The band gap is to be 1.091 eV, within 0.100 eV, for one of 10 crystals that contain gallium. Candidates are calculated singly with rSCAN, using VASP 6.6.1. All structures were first relaxed using PBEsol.

The candidates are listed below with their mean atomic mass, which is known beforehand.

\begin{tabular}{lr}
\hline
candidate & mean atomic mass (u) \\
\hline
Al2Ga5InSb8 (Cm) & 93.22 \\
NbGaNi2 (P4/mmm) & 70.00 \\
GaAlSb2 (P-4m2) & 85.06 \\
AlGa7As8 (P-4m2) & 69.65 \\
GaCuO2 (P6\_3/mmc) & 41.32 \\
GaAlN2 (P4/mmm) & 31.18 \\
LuGaO3 (P6\_3/mmc) & 58.54 \\
ScGa3O6 (Cm) & 35.01 \\
Al3Ga4Sb7 (R3m) & 86.58 \\
Al3GaO6 (R32) & 24.67 \\
\hline
\end{tabular}

Earlier results for crystals that contain gallium show that those with a higher mean atomic mass mostly have a smaller band gap. This guides the choice.

1. The calculation for GaAlSb2, taken first, gives 0.736 eV.
2. The value is too low. Moving to a lower mean atomic mass, NbGaNi2 (70.00 u) gives 0.000 eV.
3. Against expectation, NbGaNi2 moved away from the target. The mean atomic mass is therefore not decisive on its own. The search continues. Since the value falls short of the target, we choose a lower mean atomic mass: LuGaO3 (58.54 u), which gives 3.277 eV.
4. The linear estimate for the mean atomic mass is about 66.18 u. The nearest candidate left is AlGa7As8 (69.65 u), giving 1.095 eV.

This crystal therefore meets the requirement, which ends the search.